This search asks which of 9 crystals of space group I-4m2 reaches a refractive index of 2.08, within 0.01. We use PBEsol in the unnamed code and calculate one candidate at a time. The following table gives, for each candidate, the band gap found in earlier calculations.

| candidate | band gap (eV) |
|---|---|
| TiSnO4 | 2.405 |
| Ti2SiGeO8 | 2.777 |
| Zr2SiGeO8 | 4.686 |
| Hf2SiGeO8 | 4.801 |
| Mg3Te2Se | 2.090 |
| LuScTa2O8 | 3.986 |
| AlGa2N3 | 2.384 |
| MgZn4S5 | 2.245 |
| Al5As2P3 | 1.310 |

Among crystals of space group I-4m2, earlier results show that the refractive index is mostly lower when the band gap is larger. This guided which candidate we tried.

The first candidate is AlGa2N3, and its refractive index comes out as 2.34.

The result is above the target. Following the rule of thumb, we turn to a larger band gap and try LuScTa2O8 (3.986 eV), which gives 2.08.

This is the crystal we were looking for, so the search ends here after two runs.